**Finding the strain along [001] under uniaxial stress at which BaTiO3 (P4mm) reaches a given volume per atom**

The task is to find the strain along [001] under uniaxial stress for which the volume per atom of BaTiO3 (P4mm) equals 13.34 Å³, allowing 0.01 Å³. Runs are done with SevenNet-0 in SevenNet 0.13.0. We are restricted to -3, -2, -1 and 0 %. Any other setting cannot be run.

Starting at 0 % gives 13.58 Å³. As the value is too high and stretching a crystal usually gives it more volume, the search moves to −2 %. This gives 13.42 Å³. A straight line through the last two runs reaches the target at about −3.0 %. Nearest available setting is −3 %, which gives 13.34 Å³. Inside the tolerance, so search finished. Total: three runs.